For SiO2 (rutile) I looked for the strain along [001] under uniaxial stress that gives a mean nearest-neighbour distance of 1.7738 Å, accepting a deviation of up to 0.0030 Å. The calculations were done with PBE in Quantum ESPRESSO. Only the following settings can be run: -3, -1.5, 0, +1.5 and +3 %.

A first calculation at +1.5 % yields 1.7885 Å. It is known that stretching a crystal usually moves its atoms apart. The value I have is too high, so I stepped to 0 % on the appropriate side and obtained 1.7744 Å. This value is acceptable, and I stopped the search.